Goal: find the biaxial strain in the (0001) plane at which TlPF6 (R-3m) has a minimum direct gap of 9.71 eV (±0.01 eV). All runs used GLLB-SC in GPAW 26.7.0. The crystal structures used here were relaxed with PBEsol first. Runs are only available at -1, 0, +1 and +2 %.

The first run, at 0 %, gives 9.77 eV. That is too high, and one run doesn't tell which way to go, so I tried +2 %: 9.87 eV. The last two runs, joined by a straight line, put the target near -1.2 %. The closest available, -1 %, gives 9.71 eV. Close enough to 9.71 eV, so that ends the search after three runs.